To find which of 13 films that contain tantalum reaches a density of states near the Fermi level of 0.380 states/eV per atom, to within 0.030 states/eV per atom, the candidates go through LDA calculations in GPAW 26.7.0 one at a time. The table shows the mean nearest-neighbour distance for every candidate, taken from earlier calculations.

| candidate | crystal structure | film | mean nearest-neighbour distance (Å) |
|---|---|---|---|
| TaVF(010) | Cm | 6.1 Å | 2.084 |
| TaSi2(0001) | P6_222 | 10.9 Å | 2.560 |
| TaNbWC3(110) | I4mm | 6.6 Å | 2.104 |
| TaW3Si3Ge2(100) | – | 12 Å, Ta at the surface | 2.530 |
| Hf2Ta3(100) | C2/m | 13.8 Å | 2.752 |
| TiTaGe2(010) | Amm2 | 4.5 Å | 2.568 |
| TiTaSi2(010) | Cmmm | 11.1 Å | 2.550 |
| TaNbC2(11-20) | R-3m | 6.3 Å | 2.102 |
| Ta2NbC3(10-10) | P-3m1 | 8.1 Å | 2.061 |
| TaN(11-20) | WC type | 7.3 Å | 2.116 |
| Ta2V3Si10(001) | – | 10 Å, Ta at the surface | 2.468 |
| Ti2TaSi2Ge(010) | – | 8 Å, Ta at the surface | 2.511 |
| TaMnGe4(100) | C2/m | 16.3 Å | 2.552 |

A pattern from earlier results for films that contain tantalum helps here: those whose mean nearest-neighbour distance is larger mostly have a density of states near the Fermi level that is higher.

The first candidate is Hf2Ta3(100), with a density of states near the Fermi level of 1.192 states/eV per atom. The value is above the target, so the next choice is Ta2NbC3(10-10), with a smaller mean nearest-neighbour distance of 2.061 Å, and it gives 0.378 states/eV per atom. The value lies within the tolerance, which makes this crystal the answer to the search.